The aim is to find the strain along [0001] under uniaxial stress at which Sc2InN3 (P-3m1) attains a volume per atom of 11.65 Å³ (tolerance 0.01 Å³). Calculations with r2SCAN in the unnamed plane-wave code are used to answer this. Calculations are available only at the following settings: -2, -1, 0, +1 and +2 %.

The run at 0 % returns 11.79 Å³.

At this stage the result is too high. It is known that stretching a crystal usually gives it more volume. The search therefore moves to -1 %, where the value is 11.72 Å³.

A linear estimate from the last two results places the target near -2.0 %. At -2 %, the closest setting available, the value is 11.65 Å³.

The search is complete after three runs: -2 % gives 11.65 Å³, meeting the target.